**How to tune the volume per atom of Mo5Si3 (I4/mcm) through the biaxial strain in the (001) plane**

At which biaxial strain in the (001) plane does the volume per atom of Mo5Si3 (I4/mcm) reach 14.354 Å³? We allow a tolerance of 0.010 Å³ and find the answer with MACE-MPA-0 calculations in MACE 0.3.16. To answer this, we work with a short list of settings: -0.5, 0, +0.5 and +1 %. No other settings can be used for the runs.

The first run, at 0 %, gives 14.263 Å³. At this point the result is too low. Here a basic fact helps us: stretching a crystal usually gives it more volume. Following it, we choose +1 % for the next run and obtain 14.431 Å³. A straight line through the last two runs reaches the target at about +0.54 %. The nearest setting available is +0.5 %, and it gives 14.347 Å³. We have reached 14.354 Å³ within the tolerance, and the search ends here.